# Tuning the minimum optical phonon frequency of WS2 (single layer) by biaxial strain in its plane

At which biaxial strain in its plane does the minimum optical phonon frequency of WS2 (single layer) reach 302.63 cm⁻¹, within 0.40 cm⁻¹? Calculations with GFN1-xTB in tblite answer the question. Calculations are available only at -0.75, 0, +0.75 and +1.5 %.

The first run, at +0.75 %, gives 305.57 cm⁻¹. Too high so far. A second run at +1.5 % is needed to see which way to go, and it gives 302.59 cm⁻¹. This meets the target of 302.63 cm⁻¹ within the tolerance, which ends the search. An interpolation between runs places exactly 302.63 cm⁻¹ at about +1.490 %.